MACE-MPA-0 calculations in MACE are run one candidate at a time to find which of 12 crystals that contain lead has a bulk modulus of 56 GPa, within 5 GPa.

From earlier calculations, the volume per atom is known for every candidate:

| candidate | volume per atom (Å³) |
|---|---|
| Ca6SnPbO2 (Fm-3m) | 23.37 |
| SiPbC2 (P3m1) | 14.54 |
| Ba10Al10InPb (Pmm2) | 32.85 |
| BaPbO3 (cubic perovskite) | 16.48 |
| Ge3Pb4C (Amm2) | 28.40 |
| Sc2SnPbO6 (R-3) | 14.65 |
| AgAuPb4 (I422) | 26.88 |
| Si5Ge2PbC4 (R3) | 14.94 |
| CdSi2PbO7 (C2) | 13.10 |
| HfTiPb2O6 (Fm-3m) | 13.42 |
| Ca3PbO4 (C2/m) | 15.26 |
| FePb2H6 (Fm-3m) | 10.94 |

For crystals that contain lead, earlier results indicate that the bulk modulus is mostly lower where the volume per atom is larger, which informs the choice of candidate.

Starting with Ge3Pb4C, the bulk modulus comes out as 43 GPa.

Since the result is too low, AgAuPb4 is chosen for its smaller volume per atom (26.88 Å³). It gives 46 GPa.

Drawing a straight line through the last two results points to a volume per atom of about 21.81 Å³. Ca6SnPbO2, with 23.37 Å³, is nearest among those left and gives 57 GPa.

This matches the target of 56 GPa within the tolerance, and after three runs the crystal sought has been found.